Screening crystals of space group P4/mmm for a wanted maximum zone-centre phonon frequency without LO shift

Using MACE 0.3.16 with MACE-MPA-0, candidates among 12 crystals of space group P4/mmm are calculated one by one until one has a maximum zone-centre phonon frequency without LO shift of 333.6 cm⁻¹, within 20.0 cm⁻¹.

Known mean nearest-neighbour distance values for the candidates, from earlier calculations:

| candidate | mean nearest-neighbour distance (Å) |
|---|---|
| NaLaPb2O6 | 2.292 |
| Ti2ZnAg | 2.799 |
| GeSnSeS | 2.850 |
| Al5Mo3 | 2.691 |
| BaCa2Ru3O9 | 2.127 |
| EuSnSO2 | 2.327 |
| Al2CuRu | 2.578 |
| ZrVSiC | 2.350 |
| BaFeSn2O6 | 2.202 |
| LaTi2CuO6 | 2.097 |
| Ca2FeSnO6 | 2.083 |
| LiTiCo6C2 | 2.012 |

Earlier results for crystals of space group P4/mmm show that those with a larger mean nearest-neighbour distance mostly have a lower maximum zone-centre phonon frequency without LO shift. This guides the choice.

Starting with LaTi2CuO6, the maximum zone-centre phonon frequency without LO shift comes out at 775.7 cm⁻¹. The result is above target. Next comes Al2CuRu, whose mean nearest-neighbour distance is larger at 2.578 Å, and it gives 357.2 cm⁻¹. Linear estimate: target at a mean nearest-neighbour distance near 2.605 Å. Of the remaining candidates, Al5Mo3 at 2.691 Å comes closest. Result: 311.7 cm⁻¹. Nothing found. The rule and the results so far put the wanted mean nearest-neighbour distance between 2.578 Å and 2.691 Å. No candidate left untried lies in that window. Nearest was Al5Mo3, at 311.7 cm⁻¹.